We searched 11 crystals of space group Cm that contain tellurium for one with a formation energy of −0.1742 eV/atom, to within 0.0200 eV/atom. Candidates were calculated one after the other with PBE+D3(BJ) in SIESTA. Before the search, the mean atomic mass of each candidate was already available. It is listed below.

| candidate | mean atomic mass (u) |
|---|---|
| Zn10TeSe8S | 72 |
| Ga4TeSe3 | 80 |
| Al2GaInTeSe3 | 75 |
| ZnIn2Te3Se | 108 |
| Cd6Te3Se2S | 104 |
| BiSbTe3 | 143 |
| InSb3Te4Se2 | 115 |
| Mg6Te3Se2S | 60 |
| AlGaIn2TeSe3 | 86 |
| Al3GaTeSe3 | 64 |
| BiSb3Te6 | 134 |

Among crystals of space group Cm that contain tellurium, a higher mean atomic mass mostly goes with a higher formation energy, according to earlier results. This guides which candidate to try next. The search begins with Al3GaTeSe3. Its formation energy is −0.5650 eV/atom. This is too low, so the next candidate should have a higher mean atomic mass. We chose ZnIn2Te3Se, with a mean atomic mass of 108 u, which gives −0.3459 eV/atom. From the last two results, a straight line suggests a mean atomic mass of about 142 u. The nearest candidate still available is BiSbTe3, with 143 u, and its result is −0.1837 eV/atom. This crystal satisfies the target of −0.1742 eV/atom, which ends the search.